This search determines the pressure that brings the lattice parameter a of ZnCdTe2 (P-4m2) to 4.461 Å (tolerance 0.006 Å). Each run is an r2SCAN calculation in VASP 6.6.1. Runs are available only at 0, 1.5, 3 and 4.5 GPa.

At 1.5 GPa, the starting point, the result is 4.412 Å.

The last result is too low. Given that pressure usually shortens the lattice parameters, the search continues with 0 GPa. The result there is 4.460 Å.

The search is complete after two runs, since this value is within the tolerance.